Goal: find among 8 crystals that contain cadmium a crystal whose density is 7.3 g/cm³, within 0.1 g/cm³. Each candidate was calculated separately with PBE in VASP.

The candidates and their already known mean atomic masses were as follows.

<table>
<tr><th>candidate</th><th>mean atomic mass (u)</th></tr>
<tr><td>Mg3CdSe4 (P2_1)</td><td>62.65</td></tr>
<tr><td>BeCd3S4 (P4mm)</td><td>59.31</td></tr>
<tr><td>Ca2CdN2 (P-3m1)</td><td>44.12</td></tr>
<tr><td>ZnCd3SO (P6mm)</td><td>75.11</td></tr>
<tr><td>BeCdS4 (I222)</td><td>41.61</td></tr>
<tr><td>CdSe (Pnma)</td><td>95.69</td></tr>
<tr><td>CaBeCdP2 (P4/mmm)</td><td>44.69</td></tr>
<tr><td>Zn3CdPt (Pm-3m)</td><td>100.73</td></tr>
</table>

Earlier results had shown that, for crystals that contain cadmium, the mean atomic mass and density mostly rise together, a higher mean atomic mass going with a higher density. This informed the choice. A first calculation for Ca2CdN2 gave 4.4 g/cm³. The value was below the target. We moved to a higher mean atomic mass and took Zn3CdPt (100.73 u), which gave 7.3 g/cm³. Zn3CdPt gave 7.3 g/cm³, which met the target. That was two runs in total.